Among 8 crystals that contain nitrogen, we look for one whose elastic constant C13 equals 95.72 GPa to within 4.00 GPa. The elastic constant C13 is calculated with PET-MAD-S 1.6 in UPET, one candidate after another. Each candidate's volume per atom is already available from earlier calculations, and the table below sets these values out.

| candidate | structure | volume per atom (Å³) |
|---|---|---|
| ZrTaN2 | P-6 | 12.112 |
| SrInN | P4_2/mmc | 21.492 |
| NbWCN | P4/mmm | 10.694 |
| KLiPbN2 | P-4m2 | 18.681 |
| Sc4AlN5 | R-3m | 10.649 |
| ScVN2 | R-3m | 9.732 |
| ZrZnN2 | P3m1 | 12.236 |
| ScAl2InN4 | I-4 | 12.537 |

Among crystals that contain nitrogen, a larger volume per atom has mostly gone together with a lower elastic constant C13 in earlier results. We use this trend to decide which candidate to try next.

The first candidate is SrInN, and the calculation gives an elastic constant C13 of 36.97 GPa.

As the last result is too low, we pick KLiPbN2, whose volume per atom of 18.681 Å³ is smaller, and find 25.60 GPa.

Contrary to the rule of thumb, KLiPbN2 took us further from the target, which shows that the volume per atom does not decide everything. The search goes on. To raise the result, a candidate with a smaller volume per atom is selected: ZrZnN2 (12.236 Å³), giving 97.53 GPa.

Since this is within the tolerance of the target, this crystal is the one we were looking for.